The question is which pressure brings the density of GeSn (zinc blende) to 5.764 g/cm³, within 0.030 g/cm³. Each run uses PBE in Quantum ESPRESSO. Runs can be made at 0, 1.5, 3, 4.5 and 6 GPa and at no other settings.

The first run, at 0 GPa, gives 5.305 g/cm³. So far the result is too low, and pressure raises the density. The search therefore moves to 3 GPa: 5.624 g/cm³. A linear estimate from the last two runs puts the target near 4.3 GPa. The closest setting, 4.5 GPa, yields 5.758 g/cm³. This is within tolerance of the target, 5.764 g/cm³, and the search ends after three runs.

The table below lists each run in the order it was made.

```
pressure (GPa),density (g/cm³)
0,5.305
3,5.624
4.5,5.758
```